We look for a crystal among 10 crystals of space group P-3m1 that contain tellurium whose density is 5.678 g/cm³, to within 0.200 g/cm³. Each candidate is calculated in turn, using PBEsol in GPAW.

The known mean atomic mass of each candidate is given in the following table.

| candidate | mean atomic mass (u) |
|---|---|
| Sn3Te2Se | 115.05 |
| CaCu2Te2 | 84.47 |
| CaMn2Te3 | 88.79 |
| ZnFeTe2 | 94.11 |
| Hf2TeN2 | 102.52 |
| LiTiTe2 | 77.50 |
| Hg3Te2Se | 155.99 |
| CdPb2Te2S | 135.68 |
| Ge3Te2Se | 92.01 |
| Pb3Te2Se | 159.30 |

Among crystals of space group P-3m1 that contain tellurium, a higher mean atomic mass mostly goes with a higher density. The search uses this rule to choose the next candidate.

The calculation for Sn3Te2Se comes first. It yields 6.536 g/cm³. The result exceeds the target. So we choose Hf2TeN2, whose mean atomic mass is lower at 102.52 u. Its result is 10.613 g/cm³. Hf2TeN2 does not follow the rule of thumb. Its result lies further from the target, so other factors besides mean atomic mass matter. Since that is too high, CaCu2Te2, with a lower mean atomic mass of 84.47 u, is next. Result: 6.096 g/cm³. A straight line through the last two results puts the target at a mean atomic mass of about 82.80 u. Of the crystals left, LiTiTe2 comes nearest with 77.50 u, and it gives 5.779 g/cm³. This crystal fulfils the target of 5.678 g/cm³. The search is complete.